Using PBEsol in VASP, we search 16 crystals of space group P2_1/c for one with a volume per atom of 17.0 Å³, allowing a deviation of 0.7 Å³. Candidates are calculated one at a time.

Here are the candidates with their mean atomic mass, which is known in advance.

```
candidate  mean atomic mass (u)
YScTi2O6                  32.56
BiSbO4                    65.79
ScOF                      26.65
LiNbO3                    29.57
Ni2P2O7                   26.48
CO2                       14.67
WS2                       82.65
SnTe2O6                   52.21
K2CO3                     23.03
Ba2TaBiO6                 76.06
CsInS3                    68.78
Sr2TaInO6                 56.70
Na2PdF4                   32.63
LiScI2N2                  55.62
La2S2O                    71.59
MgSiO3                    20.08
```

In earlier results for crystals of space group P2_1/c, the mean atomic mass and the volume per atom mostly rise together, so a higher mean atomic mass points to a larger volume per atom. This guides the choice.

First, we calculate LiNbO3. The result is 11.9 Å³. That is too low. Moving to a higher mean atomic mass, we take SnTe2O6, whose mean atomic mass is 52.21 u. Its result is 17.4 Å³. With a result this close to 17.0 Å³, this crystal is the answer, found after two runs.